Among 14 crystals of space group I-43d, one with a density of 7.352 g/cm³ (within 0.200 g/cm³) is sought. Candidates are calculated one after the other with PBEsol in VASP.

Already known for each candidate is the mean atomic mass, as listed here:

| candidate | mean atomic mass (u) |
|---|---|
| La4Pb3 | 168.18 |
| Zn | 65.38 |
| La4Sb3 | 131.56 |
| Zr3As4 | 81.91 |
| Ba4Bi3 | 168.04 |
| Y2C3 | 42.77 |
| Si3Sb4O12 | 40.17 |
| Si3As4 | 54.85 |
| Si3N4 | 20.04 |
| Al | 26.98 |
| Ga | 69.72 |
| Si3P4 | 29.74 |
| La3Pt3Sb4 | 148.90 |
| La4Bi3 | 168.94 |

Since earlier results for crystals of space group I-43d show that a higher density is mostly found together with a higher mean atomic mass, the candidates were chosen accordingly.

For Si3Sb4O12, taken as the first candidate, 4.754 g/cm³ is obtained. The value is too low. A candidate with a higher mean atomic mass, Zr3As4 at 81.91 u, was calculated next and yields 7.215 g/cm³. With the target of 7.352 g/cm³ matched within tolerance, the search ends at this crystal after two runs.